Which of 13 crystals that contain titanium has a transverse speed of sound of 2.976 km/s, within 0.070 km/s? The transverse speed of sound is calculated with PET-OMat-S in UPET, one candidate at a time. Earlier calculations give the volume per atom of each candidate:

```
candidate	structure	volume per atom (Å³)
Ti3Co4Pt	R-3m	12.927
TiNi6Si3Ge3	P-6m2	12.669
CaTi2PbO6	Pmm2	13.604
PbTiO3	cubic perovskite	12.522
Ti4Ni4Si3Ge	Pm	13.385
TiW2	I4/mmm	16.154
TiPbN2	R-3m	13.283
TiCrCN	Pmmm	9.513
ZrTiWC2	R3m	12.890
TiTaCu2	Pmmm	14.687
TiNbPb2O6	P4/mmm	13.268
TiVO3	cubic perovskite	11.473
TiAlCoPt	Pmmm	13.985
```

The choice of candidate rests on a trend from earlier results for crystals that contain titanium. Those with a larger volume per atom mostly show a lower transverse speed of sound. First comes TiAlCoPt, whose transverse speed of sound is 2.617 km/s. Too low, so we move to a smaller volume per atom. For TiNbPb2O6, with 13.268 Å³, the result is 3.030 km/s. Its value matches the target of 2.976 km/s within the tolerance, so this is the crystal we were looking for.